## Pressure as a control parameter for the density of WMoSe4 (P-3m1)

Aim of this experiment: find the pressure that brings the density of WMoSe4 (P-3m1) to 8.558 g/cm³ (tolerance 0.040 g/cm³). Method: LDA, as implemented in SIESTA 5.4.2. No settings other than 0, 1.5, 3 and 6 GPa can be used for a run.

The starting point is 3 GPa, with a result of 8.734 g/cm³. Known from physics: pressure raises the density. With the current value too high, the search moves to 1.5 GPa and obtains 8.546 g/cm³. The target is reached within the tolerance after two runs, and the search is complete.